Finding the biaxial strain in the (100) plane that gives Ga2In2As3N (Pm) its wanted density

At which biaxial strain in the (100) plane does the density of Ga2In2As3N (Pm) reach 5.48 g/cm³, within 0.01 g/cm³? Calculations with PBE in the unnamed code answer this. The available runs use -0.5, 0, +0.5 and +1 %, and nothing lies in between.

We start at 0 % and obtain 5.53 g/cm³. So far the value is too high. We know that stretching a crystal usually lowers its density. This points to +0.5 % as the next setting, and it yields 5.49 g/cm³. That is close enough to the target of 5.48 g/cm³, and the search ends here.